# Screening crystals of space group I-4 for a chosen band gap

Among 10 crystals of space group I-4, one with a band gap of 1.2 eV, within 0.1 eV, is sought. Candidates are calculated one at a time with PBEsol in VASP.

Known values of volume per atom from earlier calculations:

\begin{tabular}{lr}
\hline
candidate & volume per atom (Å³) \\
\hline
Ba2WMoO8 & 16.393 \\
Ga4InAsP4 & 21.550 \\
ZnCdSnPbAs4 & 27.209 \\
CdAg2SiTe4 & 30.558 \\
AlAsS4 & 23.294 \\
TiZnCu2Se4 & 21.499 \\
LiSnBO4 & 11.134 \\
Al2GaBN4 & 9.375 \\
Al4GaP5 & 20.401 \\
SrCaTaGaO6 & 11.865 \\
\hline
\end{tabular}

In earlier results for crystals of space group I-4, volume per atom and band gap mostly move in opposite directions, a larger volume per atom coming with lower values of band gap. The next candidate is chosen accordingly.

The search starts with Ba2WMoO8: 4.1 eV.

The value is too high, so CdAg2SiTe4 is tried next for its larger volume per atom of 30.558 Å³. It gives 0.5 eV.

The last two results, joined by a straight line, suggest a volume per atom of about 27.804 Å³. Among the rest, ZnCdSnPbAs4 (27.209 Å³) is nearest. It gives 0.0 eV.

Against the rule of thumb, ZnCdSnPbAs4 moved the result away from the target. The volume per atom alone does not decide, and the search continues. A smaller volume per atom is sought next because the value is too low, and Ga4InAsP4, with a volume per atom of 21.550 Å³, gives 1.2 eV.

This is the crystal that was looked for, and the search ends.